### Searching crystals that contain mercury for a target maximum zone-centre phonon frequency without LO shift

Which of 16 crystals that contain mercury has a maximum zone-centre phonon frequency without LO shift of 113.0 cm⁻¹, within 20.0 cm⁻¹? This is found by calculations with PBEsol in VASP, one candidate at a time. The candidates are listed below, with their known mean atomic mass.

```
candidate           mean atomic mass (u)
Hg6SeS5 (P3m1)                     120.2
MgHg2S3 (P3m1)                      86.9
Be2HgS3 (P3m1)                      52.5
HgSnS2 (P4/mmm)                     95.9
CdHgO2 (R-3m)                       86.2
ZnCdHg2Te4 (P-42m)                 136.2
Mg3Hg2Te5 (I-4m2)                  111.2
Cs2HgSe2 (Pbam)                    124.9
Ti3Hg (Pm-3n)                       86.0
Zn2HgS3 (I-4m2)                     71.3
BaHg2As2 (I4/mmm)                  137.7
Hg4TeS3 (P3m1)                     128.3
MgHg4Se5 (I-4m2)                   122.2
CuHgO (Cmme)                        93.4
ZnHgTeS (Pmm2)                     106.4
HgP2 (P4_32_12)                     87.5
```

Among crystals that contain mercury, a higher mean atomic mass has mostly been found together with a lower maximum zone-centre phonon frequency without LO shift. The choice of candidates is guided by this. First, Cs2HgSe2 is calculated. The result is 255.9 cm⁻¹. This is too high. So a crystal with a higher mean atomic mass is taken next: BaHg2As2, with 137.7 u. It gives 117.4 cm⁻¹. The target is met by BaHg2As2, with 117.4 cm⁻¹. In all, two runs were made.